There are 8 crystals of three elements to choose from. We want one whose band gap is 2.687 eV, to within 0.060 eV. The band gap is calculated for each candidate in turn, with GPAW at the RPBE+D3 level. All calculations start from structures relaxed with PBEsol. The mean atomic mass is already known for every candidate. It is listed below.

```
candidate,structure,mean atomic mass (u)
AlGa3O6,Cm,33.2
Al4SbAs3,Cm,56.8
In4SbAs3,Cm,100.7
InAuSb2,P3m1,138.8
GaSb2P3,Imm2,67.7
GaAlAs2,R3m,61.6
Ga4SbAs3,Cm,78.2
Ba3TeO2,I4/mmm,95.3
```

We pick candidates using earlier results for crystals of three elements. In that group, a higher mean atomic mass mostly means a smaller band gap.

1. For Ga4SbAs3, the first candidate, we get 0.000 eV.
2. The result is below the target. The next candidate should have a lower mean atomic mass. We take AlGa3O6, whose mean atomic mass is 33.2 u, and get 2.696 eV.

This crystal matches the target within the tolerance. The search is done.